# Searching over the biaxial strain in the (001) plane for a target volume per atom in TiGeO4 (F-43m)

Using LAMMPS with rigid-ion Morse, we search for the biaxial strain in the (001) plane at which the volume per atom of TiGeO4 (F-43m) equals 21.91 Å³ within 0.04 Å³. Calculations are possible at -4.5, -3, -1.5 and 0 %, but not at any setting in between.

A first run at -4.5 % yields 21.39 Å³. At this stage the value is too low. We know that stretching a crystal usually gives it more volume, so we move to -3 % and obtain 21.63 Å³. A straight line through the last two runs reaches the target at about -1.2 %. The nearest available setting is -1.5 %, which gives 21.84 Å³. That moved the value the right way, though not far enough. Going further, to 0 %, gives 22.02 Å³. The search ends without a match. Settings -1.5 % and 0 % are neighbours and their results lie on either side of 21.91 Å³, but both miss the tolerance. Of the two, -1.5 % comes closest with 21.84 Å³. Joining the two results with a straight line gives an estimate of about -0.9 % for the target.